# Screening films with (100) faces by minimum direct gap

Here the task is to find, among 16 films with (100) faces, a crystal with a minimum direct gap of 1.22 eV, within 0.10 eV. The minimum direct gap is calculated in Quantum ESPRESSO 7.5 with PBE, candidate by candidate.

Earlier calculations give the mean nearest-neighbour distance of each candidate, as listed below.

| candidate | crystal structure | film | mean nearest-neighbour distance (Å) |
|---|---|---|---|
| SnPb4Se5(100) | I4/mmm | 8.8 Å | 2.869 |
| LiP5(100) | Pna2_1 | 10.5 Å | 2.273 |
| ScAlAsP(100) | Pmn2_1 | 6.1 Å | 2.421 |
| LaAlO3(100) | I4/mcm | 10.8 Å | 1.989 |
| TiO2(100) | P4_2/mnm | 9.3 Å | 1.853 |
| Cd3Te2S(100) | I-4m2 | 9.1 Å | 2.679 |
| Cd2HgTe2Se(100) | I-4m2 | 6.9 Å | 2.744 |
| Sr2MgB2O6(100) | C2/m | 8.0 Å | 1.665 |
| CsPbBr3(100) | I4/mcm | 8.3 Å | 3.050 |
| NbAlO4(100) | C2/m | 5.8 Å | 1.856 |
| Pb4TeS3(100) | C2/m | 7.1 Å | 2.775 |
| SnO2(100) | Pbcn | 4.8 Å | 2.004 |
| SrTiO3(100) | I4/mcm | 5.6 Å | 1.974 |
| AlGaO3(100) | C2/m | 5.9 Å | 1.856 |
| SiGeO4(100) | Cmmm | 15.3 Å | 1.796 |
| K4I2O(100) | I4/mmm | 8.0 Å | 2.896 |

Earlier results for films with (100) faces show that those with a larger mean nearest-neighbour distance mostly have a smaller minimum direct gap. This relation guides the choice among the candidates. Pb4TeS3(100) is taken first, with a result of 0.51 eV. The result is too low. The next candidate therefore has a smaller mean nearest-neighbour distance: Cd3Te2S(100), at 2.679 Å, which gives 1.15 eV. It is thus the crystal that was looked for.